Which biaxial strain in its plane gives ReWMo2S8 (single layer) a work function of 4.335 eV, to within 0.010 eV? This is determined by calculations with PBE in VASP 6.6.1. No settings other than -2.4, -1.2, 0, +1.2 and +2.4 % can be run.

The first run, at 0 %, gives 4.275 eV. The value is too low, and a single point gives no direction. A second run at +2.4 % gives 4.430 eV. A linear estimate from the last two runs puts the target near +0.9 %. The next run is at +1.2 %, the closest setting available, and gives 4.332 eV. That meets the target of 4.335 eV. Search complete.